Using r2SCAN in the unnamed code, we look for the pressure at which the width of the top valence band of Sr3SbN (Pm-3m) comes to 1.77 eV, with a tolerance of 0.01 eV. The calculations are possible at -2, -1, 0, 0.9, 2.1, 4.5, 9 and 15 GPa and at no other setting.

We begin with a run at −1 GPa, which gives 1.69 eV. The result falls short of the target. To find the direction, we need a second run, and at 2.1 GPa it gives 1.76 eV. This meets the target of 1.77 eV within the tolerance, and the search finishes after two runs.